Finding the biaxial strain in the (0001) plane that gives ScFeBi2O6 (R3) a target density

The goal is the biaxial strain in the (0001) plane that brings the density of ScFeBi2O6 (R3) to 7.46 g/cm³, within 0.02 g/cm³. We calculate with PET-OMat-S in UPET 0.3.1. Runs exist only at the following settings: -2.4, -1.2, 0, +1.2 and +2.4 %.

The first run, at -1.2 %, gives 7.69 g/cm³.

The value so far is too high. Since stretching a crystal usually lowers its density, the search moves to +1.2 %, which gives 7.46 g/cm³.

With this result inside the tolerance, the search is complete.